**Searching crystals of two elements for a given mean nearest-neighbour distance**

Goal: find, among 13 crystals of two elements, a crystal with a mean nearest-neighbour distance of 1.737 Å, within 0.050 Å. We run PBEsol+D3(BJ) in GPAW on one candidate at a time.

The table below gives the mean atomic mass for all candidates, known in advance.

```
candidate	structure	mean atomic mass (u)
GaSe	P-6m2	74.3
LaZn5	P6/mmm	77.6
Al2S3	R3	30.0
CaTe	rock salt	83.8
AlP	zinc blende	29.0
GeO2	P3_121	34.9
AlAs	wurtzite	51.0
BP	rock salt	20.9
GaN	wurtzite	41.9
ZnSe	P4_2/mnm	72.2
CsCl	rock salt	84.2
BeO	P4_2/mnm	12.5
GaSe	R3m	74.3
```

Here's a helpful pattern: among crystals of two elements, the mean atomic mass and the mean nearest-neighbour distance tend to rise together. A higher mean atomic mass mostly means a larger mean nearest-neighbour distance.

The first candidate is GaSe (P-6m2), which gives 2.439 Å. Since the result is above the target, we pick GeO2 with its lower mean atomic mass of 34.9 u. That gives 1.767 Å. So this is the crystal we were looking for.